Setting the maximum zone-centre phonon frequency without LO shift of AlIn2SbP2 (I-4m2) by adjusting the biaxial strain in the (001) plane

At what biaxial strain in the (001) plane does AlIn2SbP2 (I-4m2) reach a maximum zone-centre phonon frequency without LO shift of 387.3 cm⁻¹, to within 0.7 cm⁻¹? Calculations with PET-MAD-S 1.6 in UPET answer this. The set of possible runs is fixed: -0.75, 0, +0.75 and +1.5 %.

The first run, at 0 %, gives 383.3 cm⁻¹. Too low, then, and with one run there is no telling which direction helps. A run at -0.75 % follows and yields 387.7 cm⁻¹. With 387.7 cm⁻¹ at -0.75 %, the target of 387.3 cm⁻¹ is met, after two runs in total.